I need the pressure at which LaAgSO (P3m1) has a lattice parameter a of 4.137 Å, with a tolerance of 0.001 Å. To find it I ran PBEsol calculations in SIESTA 5.4.2 at several settings. The settings open to me are 0, 0.5, 1 and 1.5 GPa. Nothing in between can be run.

A first calculation at 0 GPa yields 4.159 Å. Status: the value is too high. From physics, pressure usually shortens the lattice parameters. I therefore ran 0.5 GPa next, which returned 4.152 Å. From the last two runs, a linear estimate points to about 1.57 GPa, so I chose 1.5 GPa as the nearest available setting. It gives 4.137 Å. The result is within tolerance of the target, so no further runs are needed. Total: three runs.

Below is a summary of each run mentioned so far, kept in the order they were made.

```json
[
  {"pressure (GPa)": 0, "a (Å)": 4.159},
  {"pressure (GPa)": 0.5, "a (Å)": 4.152},
  {"pressure (GPa)": 1.5, "a (Å)": 4.137}
]
```